**Which of the germanium-doped crystals has the wanted substitution energy**

Among 16 germanium-doped crystals, we look for a substitution energy of 0.673 eV, within 0.100 eV. Calculations with r2SCAN in the unnamed plane-wave code handle one candidate at a time. Each candidate's change in volume per atom is already known from past calculations. The table gathers them in one place.

```
candidate	crystal structure	defect	change in volume (%)
ZrTiSi2	Pmn2_1	Ge-doped, cell of 32 atoms	0.4
Ca2NCl	R-3m	Ge-doped, cell of 28 atoms	6.4
AlGaPN	R3m	Ge-doped, cell of 28 atoms	2.0
CoSi2	fluorite	Ge-doped, cell of 24 atoms	3.7
CsPH2O4	P2_1/m	Ge-doped, cell of 32 atoms	6.5
CdCN2	R-3m	Ge-doped, cell of 64 atoms	1.5
In4SbAs2P	P3m1	Ge-doped, cell of 32 atoms	0.2
Co4NiSi10	R-3m	Ge-doped, cell of 45 atoms	0.5
Na4HgP2	R-3m	Ge-doped, cell of 28 atoms	1.5
ZrHfSi2O8	I-4m2	Ge-doped, cell of 48 atoms	0.9
CdSiAs2	I-42d	Ge-doped, cell of 32 atoms	0.3
Ga3In5Ir4	P-43m	Ge-doped, cell of 24 atoms	0.0
Zn2Si2As3P	C2	Ge-doped, cell of 32 atoms	1.0
AlFeCo2	Heusler	Ge-doped, cell of 32 atoms	0.2
Cd2Si2As3P	C2	Ge-doped, cell of 32 atoms	1.0
Ca3Zn2Cu2P4	P-3m1	Ge-doped, cell of 33 atoms	1.1
```

The choice of candidates draws on a trend seen in germanium-doped crystals. There, a larger change in volume per atom mostly goes with a higher substitution energy. The first candidate is Ge-doped ZrTiSi2. Its substitution energy comes out at 0.323 eV. That is too low, so the next candidate should have a larger change in volume per atom. The choice is Ge-doped ZrHfSi2O8, whose change in volume per atom is 0.9 %. It gives 3.954 eV. By a linear estimate, the target sits at a change in volume per atom of about 0.4 %. The best match left is Ge-doped Co4NiSi10, whose change in volume per atom is 0.5 %. The calculation gives 0.688 eV. That result is close enough to the target of 0.673 eV. The search ends with this crystal.